We want to find, among 12 films with (010) faces, one with an electron affinity of 3.83 eV, give or take 0.20 eV. Candidates are calculated one after another with r2SCAN in VASP.

From previous calculations, the band gap of each candidate is as follows.

```json
[
  {"candidate": "YGaIn2N4(010)", "crystal structure": "Cm", "film": "7.1 Å", "band gap (eV)": 1.212},
  {"candidate": "Mg5ZnO6(010)", "crystal structure": "Cmmm", "film": "12.7 Å", "band gap (eV)": 3.008},
  {"candidate": "NbVO5(010)", "crystal structure": "Cm", "film": "5.5 Å", "band gap (eV)": 2.149},
  {"candidate": "Au2O3(010)", "crystal structure": "Fdd2", "film": "9.6 Å", "band gap (eV)": 0.411},
  {"candidate": "AlGa2As2P(010)", "crystal structure": "Imm2", "film": "11.9 Å", "band gap (eV)": 1.252},
  {"candidate": "HfSiO4(010)", "crystal structure": "Cmmm", "film": "16.4 Å", "band gap (eV)": 2.010},
  {"candidate": "ZrHfO4(010)", "crystal structure": "Pc", "film": "10.5 Å", "band gap (eV)": 4.480},
  {"candidate": "Si2SnN4(010)", "crystal structure": "P2_1/m", "film": "4.6 Å", "band gap (eV)": 0.247},
  {"candidate": "SrSO3(010)", "crystal structure": "P2_1/m", "film": "5.3 Å", "band gap (eV)": 4.790},
  {"candidate": "AlGa2As3(010)", "crystal structure": "Imm2", "film": "6.0 Å", "band gap (eV)": 0.566},
  {"candidate": "KCSN(010)", "crystal structure": "Pbcm", "film": "9.9 Å", "band gap (eV)": 4.741},
  {"candidate": "Si4GeSn(010)", "crystal structure": "Imm2", "film": "18.0 Å, H-capped", "band gap (eV)": 0.596}
]
```

Previous results for films with (010) faces point to a trend: a larger band gap mostly comes with a smaller electron affinity. The search follows this trend. We start with KCSN(010), which gives 1.46 eV. The result is too low. Choosing a smaller band gap, we take NbVO5(010), whose band gap is 2.149 eV, and get 4.74 eV. From a straight line through the last two results, the band gap we want is about 2.868 eV. The nearest remaining candidate is Mg5ZnO6(010) (3.008 eV), giving 1.46 eV. We have stopped the search here. The closest value we found was 4.74 eV, for NbVO5(010), whereas the results to date and the guiding rule put the band gap of the wanted crystal between 2.149 eV and 3.008 eV. None of the candidates not yet tried lies within that window.